## Setting the mean nearest-neighbour distance of PdTe2 (CdI2 type) through the choice of strain along [11-20] under uniaxial stress

Calculations with PBE in VASP determine at which strain along [11-20] under uniaxial stress the mean nearest-neighbour distance of PdTe2 (CdI2 type) reaches 2.730 Å within 0.001 Å. The accessible settings are limited to -4.5, -3, -1.5 and 0 %.

The calculation at -3 % comes first and gives 2.721 Å. The value so far is too low. Since stretching a crystal usually moves its atoms apart, the next setting is -1.5 %, which gives 2.728 Å.

The result moved toward the target without reaching it, so we continue to 0 %, which gives 2.733 Å. No setting meets the tolerance. The target 2.730 Å lies between the results for the neighbouring settings -1.5 % and 0 %, and neither is close enough. The closest is -1.5 %, with 2.728 Å. Linear interpolation reaches the target at about -0.9 %.